The aim is to find the biaxial strain in the (010) plane at which the volume per atom of TiTa (Cmmm) reaches 17.603 Å³, to within 0.020 Å³. Calculations with PBE in the unnamed plane-wave code are used for this. The available settings are limited to -1, -0.5, 0, +0.5 and +1 %.

Starting at 0 % gives 17.696 Å³. With the result too high and given that stretching a crystal usually gives it more volume, the search moves to -1 %: 17.538 Å³.

Drawing a straight line through the last two results gives about -0.59 %, so the next run is at -0.5 %, the nearest setting. It gives 17.617 Å³. This is within the tolerance, so the search ends.